For AlBAs2 (P-4m2), we searched for the biaxial strain in the (001) plane yielding a volume per atom of 18.218 Å³ within 0.040 Å³, with each run calculated at the PBEsol level in Quantum ESPRESSO 7.5. Runs can be carried out only at -1, 0, +1 and +2 %, with no intermediate settings.

The search starts at 0 % with a result of 17.954 Å³. With the current value too low, the choice of the next setting follows from the fact that stretching a crystal usually gives it more volume. Accordingly, +2 % is calculated next and yields 18.428 Å³.

From a straight line through the last two points, the target should lie at roughly +1.1 %. The run at +1 %, the nearest setting available, yields 18.193 Å³. Since this is within the tolerance, the search is complete after three runs.